Candidates: 11 crystals that contain antimony. The elastic constant C13 of each is calculated in turn with PBEsol in GPAW 26.7.0 until one reaches 69.12 GPa within 2.00 GPa.

Candidate mean nearest-neighbour distances from earlier calculations are tabulated below.

| candidate | mean nearest-neighbour distance (Å) |
|---|---|
| AlGaSbAs (R3m) | 2.51 |
| SrCdSbF (P4/nmm) | 2.71 |
| Ga3SbS4 (I4/mmm) | 2.64 |
| Ga2InSbAs2 (I-4m2) | 2.55 |
| LiSb (P4/mmm) | 3.09 |
| AlInSbAs (P3m1) | 2.56 |
| GaIn2SbAs2 (I-4m2) | 2.60 |
| GaB2SbAs2 (I-4m2) | 2.21 |
| CaPb2SbP (P3m1) | 2.89 |
| InSbTe2 (R-3m) | 3.11 |
| NaSbO3 (P4/mbm) | 2.07 |

Earlier results for crystals that contain antimony show that a larger mean nearest-neighbour distance mostly goes with a lower elastic constant C13. This guides the choice among crystals that contain antimony. Starting with GaIn2SbAs2, the calculated elastic constant C13 is 42.94 GPa. To raise the value, a crystal with a smaller mean nearest-neighbour distance is taken: NaSbO3, at 2.07 Å. Its result is 68.02 GPa. This crystal satisfies the requirement, so no further candidates are checked. Total: two runs.